I look for the biaxial strain in the (001) plane at which the volume per atom of W4Te7Se (Pm) comes to 23.258 Å³, within 0.060 Å³, using LDA in SIESTA 5.4.2. Only the settings -3, -1.5, 0, +1.5 and +3 % can be calculated here.

Starting at 0 %, I get 23.912 Å³. Because stretching a crystal usually gives it more volume and the current value is too high, the next setting to try is −3 %. It gives 23.290 Å³. This result is within the tolerance, which ends the search after two runs.